Selecting from crystals of three elements by density

Which of 12 crystals of three elements has a density of 10.5 g/cm³, to within 0.3 g/cm³? Each candidate is calculated in turn with LAK in VASP.

The table below gives the known mean atomic mass of every candidate.

| candidate | structure | mean atomic mass (u) |
|---|---|---|
| TaNb2Sb | Ama2 | 122.1 |
| CsZnAs | P-6m2 | 91.1 |
| Y2SeO2 | P-3m1 | 57.8 |
| MgCuSb | half-Heusler | 69.9 |
| AlBN2 | P3m1 | 16.5 |
| SnSiO4 | F-43m | 35.1 |
| HfNiSn | half-Heusler | 118.6 |
| MgCuN | half-Heusler | 34.0 |
| TiNbRe2 | C2/m | 128.3 |
| ScRuGe | P-62m | 72.9 |
| BaSb2O6 | P-31m | 53.0 |
| Mg3CdO4 | Pm-3m | 31.2 |

Earlier results for crystals of three elements show that those with a higher mean atomic mass mostly have a higher density, which guides the choice of candidate.

The search starts with CsZnAs, which gives 4.7 g/cm³. The value is below the target. The next candidate has a higher mean atomic mass: TiNbRe2, at 128.3 u, which gives 13.2 g/cm³. A linear estimate from the last two results points to a mean atomic mass of roughly 116.5 u. The closest remaining candidate is HfNiSn, at 118.6 u, which gives 10.1 g/cm³. The last two results, joined by a straight line, reach the target at a mean atomic mass of approximately 119.9 u. The next candidate is therefore TaNb2Sb (122.1 u), giving 10.5 g/cm³. This is the crystal being sought, so the search ends here.